Which of 13 crystals that contain lead has an elastic constant C13 of 54.2 GPa, within 3.0 GPa? The elastic constant C13 is calculated with SevenNet-0 in SevenNet 0.13.0, one candidate at a time. Earlier calculations give the mean nearest-neighbour distance of each candidate:

```json
[
  {"candidate": "Sc2SnPbO6 (R3)", "mean nearest-neighbour distance (Å)": 2.117},
  {"candidate": "Cu5Pb2O6 (P-31m)", "mean nearest-neighbour distance (Å)": 1.976},
  {"candidate": "PtPb2 (P31m)", "mean nearest-neighbour distance (Å)": 2.864},
  {"candidate": "Zr4AlPb (P-6m2)", "mean nearest-neighbour distance (Å)": 2.906},
  {"candidate": "KPbAs (P4_2/mmc)", "mean nearest-neighbour distance (Å)": 2.986},
  {"candidate": "Sc4ZnPb (P-6m2)", "mean nearest-neighbour distance (Å)": 2.958},
  {"candidate": "TiPbSeO2 (P4/mmm)", "mean nearest-neighbour distance (Å)": 2.281},
  {"candidate": "Si5Ge2Pb (R3m)", "mean nearest-neighbour distance (Å)": 2.409},
  {"candidate": "BaPbI2F2 (R-3m)", "mean nearest-neighbour distance (Å)": 3.004},
  {"candidate": "Ba2Nb3PbO9 (P4/mmm)", "mean nearest-neighbour distance (Å)": 2.230},
  {"candidate": "Pb2TeSe (P4/mmm)", "mean nearest-neighbour distance (Å)": 3.203},
  {"candidate": "BaSn2PbO6 (P4/mmm)", "mean nearest-neighbour distance (Å)": 2.245},
  {"candidate": "SrHf2PbO6 (P4/mmm)", "mean nearest-neighbour distance (Å)": 2.244}
]
```

Previous results on crystals that contain lead indicate that the elastic constant C13 is mostly lower when the mean nearest-neighbour distance is larger. This trend directs the search.

The first candidate is SrHf2PbO6. Its elastic constant C13 comes out as 89.0 GPa. The result exceeds the target. Next comes PtPb2, whose mean nearest-neighbour distance is larger at 2.864 Å. Result: 22.8 GPa. Since the value is below the target, the search moves to a smaller mean nearest-neighbour distance. Si5Ge2Pb, at 2.409 Å, yields 41.2 GPa. The result falls short of the target. Next comes BaSn2PbO6, whose mean nearest-neighbour distance is smaller at 2.245 Å. Result: 84.3 GPa. By a linear estimate, the target corresponds to a mean nearest-neighbour distance of about 2.360 Å. Among the remaining crystals, TiPbSeO2 at 2.281 Å is closest. It gives 51.2 GPa. This crystal is the one sought, and the search stops after five runs.